Finding the right shear modulus among crystals of space group R-3m that contain nitrogen

We look for a crystal with a shear modulus of 192 GPa, within 5 GPa, among 14 crystals of space group R-3m that contain nitrogen, calculating one candidate after another with PET-MAD-S 1.6 in UPET.

Earlier calculations already give the volume per atom of each candidate, as the table below shows.

```
candidate	volume per atom (Å³)
Ti4NbN5	9.8
Y2Al5N7	10.0
Al4GaN5	8.5
Zr4HfN5	12.1
Zr7C3N4	12.6
Sc3AlN4	10.5
La2PN	22.0
Sr2NF	19.1
Pb2NCl	22.9
AlRuN2	9.0
Y2ScInN4	13.3
HfNb4C2N3	11.2
Hf2Mo2CN3	11.2
Sc4GaN5	10.9
```

Among crystals of space group R-3m that contain nitrogen, a larger volume per atom has usually gone together with a lower shear modulus. That pattern steers the search. The first candidate is Hf2Mo2CN3, with a shear modulus of 140 GPa. The last result is too low. Going to a smaller volume per atom means Al4GaN5, with 8.5 Å³, and its result is 189 GPa. This is the crystal being sought, so the search ends here.